The task is to find which of 13 crystals that contain scandium has a formation energy of -3.64 eV/atom, within 0.10 eV/atom. The formation energy is calculated for one candidate at a time, with LDA in GPAW 26.7.0.

The table shows the volume per atom for each candidate. These values were obtained in earlier calculations.

```
candidate            volume per atom (Å³)
ScSb (rock salt)                     23.6
MgScGaC2 (P-4m2)                     13.9
ScAgGe (P-62m)                       17.3
YScAl2O6 (I-42m)                      9.4
La2YScO6 (P4/mmm)                    13.9
ScTaN2 (P6_3/mmc)                    10.3
Ca2ScTaO6 (P4/mmm)                   12.4
YSc2InN4 (P4mm)                      12.0
ScBi (rock salt)                     25.3
ScNi2 (cubic Laves)                  12.7
ScCuAs2 (P4/nmm)                     15.9
LaScAlBiO6 (R3)                      11.7
KScTe2 (R-3m)                        29.8
```

The choice of candidates is guided by earlier results. For crystals that contain scandium, those with a larger volume per atom mostly have a higher formation energy. KScTe2 is calculated first. It gives -1.29 eV/atom. The target is lower than this. A smaller volume per atom is needed. ScAgGe, with 17.3 Å³, yields -0.67 eV/atom. Contrary to the rule of thumb, ScAgGe moved the result away from the target. Other factors besides the volume per atom play a part. The search goes on from here. Since the value was too high, the next candidate needed a smaller volume per atom. We took YScAl2O6 (9.4 Å³), which gave -3.59 eV/atom. This value is close enough to the target. No further crystal is checked.